For AlCl3 (single layer), the biaxial strain in its plane is varied until the minimum direct gap lies within 0.01 eV of 6.88 eV. The minimum direct gap at each setting is calculated with HSE06@PBE in GPAW 26.7.0. All calculations used structures relaxed beforehand with PBE. Runs are available only at 0, +1, +2 and +3 %.

The first run, at 0 %, gives 7.01 eV.

The starting run, at the edge of the range, returned a value above the target. This leaves settings on a single side. The run with +2 % follows and yields 6.88 eV.

Result: +2 %, with 6.88 eV, meets the target of 6.88 eV.